We require the biaxial strain in the (010) plane that brings the density of Bi2O3 (Fdd2) to 9.35 g/cm³ (tolerance 0.02 g/cm³). Runs were made with Quantum ESPRESSO at the PBEsol level. Only the settings -1, 0, +1 and +2 % are available for calculation.

The first run, at +2 %, gives 9.22 g/cm³.
With the current result too low, the search moves to 0 %, because stretching a crystal usually lowers its density. The new value is 9.46 g/cm³.
The last two runs, joined by a straight line, point to about +0.9 %. The run at +1 %, the nearest available, gives 9.35 g/cm³.
The result is within tolerance of the target of 9.35 g/cm³, and the search closes here.

The table below lists each run in turn, from first to last.

```
strain (%)  density (g/cm³)
2                      9.22
0                      9.46
1                      9.35
```